Which of the crystals of three elements has the minimum direct gap we want?

The search here runs through 10 crystals of three elements, looking for a minimum direct gap of 3.56 eV within 0.10 eV. Each candidate is calculated in turn with PBE+U, using VASP 6.6.1. Each candidate comes with a known mean atomic mass, shown in the following table.

| candidate | structure | mean atomic mass (u) |
|---|---|---|
| NaLuO2 | R-3m | 57 |
| ZrSnO3 | cubic perovskite | 52 |
| NaLaO2 | R-3m | 48 |
| VFeSb | half-Heusler | 76 |
| NaYO2 | R-3m | 36 |
| Zn2TeS | P-4m2 | 73 |
| Ce3ZrO8 | P4/mmm | 53 |
| HfSnO3 | cubic perovskite | 69 |
| MgZnO2 | P-4m2 | 30 |
| NaScO2 | R-3m | 25 |

For crystals of three elements, earlier calculations suggest that the minimum direct gap is mostly smaller when the mean atomic mass is higher. The choice of candidates follows that trend.

A calculation for Zn2TeS opens the search and yields 1.08 eV. To bring the value up, a crystal with a lower mean atomic mass is chosen: NaYO2, at 36 u. It gives 4.27 eV. Going by a straight line through the last two results, the target should sit at a mean atomic mass of about 44 u. Next comes NaLaO2 (48 u), giving 4.26 eV. Too high, then. Next is NaLuO2, whose mean atomic mass of 57 u is higher, and it yields 3.57 eV. That matches the target of 3.56 eV, so this crystal is the one sought.